The task is to find the biaxial strain in the (001) plane at which the in-plane stress of SnSeS (Cm) reaches −0.776 GPa, within 0.200 GPa. r2SCAN+D3(BJ) calculations in VASP provide the answer. We can run calculations only at -2, -1, +1 and +2 %.

A first calculation at +2 % returns 1.314 GPa. The current result is too high, and more stretching needs more tensile stress. The search therefore tries −1 % next and obtains −0.797 GPa. This is close enough to −0.776 GPa to meet the tolerance, so no further runs follow. Exactly −0.776 GPa falls at approximately −0.97 % when we interpolate between runs.